We look for the biaxial strain in the (0001) plane at which the band gap of Na3LiS4 (P-3m1) reaches 1.21 eV within 0.01 eV, and answer this with vdW-DF-cx calculations in VASP. The calculations start from crystal structures relaxed with LDA. Calculations are possible at -2.4, -1.2, 0, +1.2 and +2.4 % and at no intermediate or further settings.

A first calculation at 0 % gives 1.35 eV.

The result exceeds the target, but one run alone does not indicate the direction. A second run at -2.4 % gives 1.21 eV. This is close enough to the target of 1.21 eV, which ends the search after two runs.